### AgAsO3 (C2/c): share of Ag replaced by Au required for a target formation energy

Runs with PBE in GPAW are used to locate the share of Ag replaced by Au at which the formation energy of AgAsO3 (C2/c) equals -0.77 eV/atom, within 0.01 eV/atom. Settings that can be run are limited to 0, 25, 50 and 75 %.

First run at 25 %: -0.73 eV/atom. Above target. To find the direction, a second run at 75 %: -0.66 eV/atom.

That step went the wrong way. At 0 % the result is -0.77 eV/atom. That meets the target -0.77 eV/atom within tolerance. Search stopped after three runs.

Below is a list of each run from first to last.

| share replaced (%) | formation energy (eV/atom) |
|---|---|
| 25 | -0.73 |
| 75 | -0.66 |
| 0 | -0.77 |